We look for the biaxial strain in the (001) plane that brings the density of BaSrCuO3 (Imm2) to 5.74 g/cm³ within 0.01 g/cm³, calculating with PBE in VASP 6.6.1. The possible settings for a run are limited to -2, -1, 0, +1 and +2 %, so the answer has to be found among these values.

The first run, at 0 %, gives 5.67 g/cm³. The value so far is too low. Since stretching a crystal usually lowers its density, the next run moves to −1 %, which gives 5.74 g/cm³. That is within the tolerance, and no further run is needed.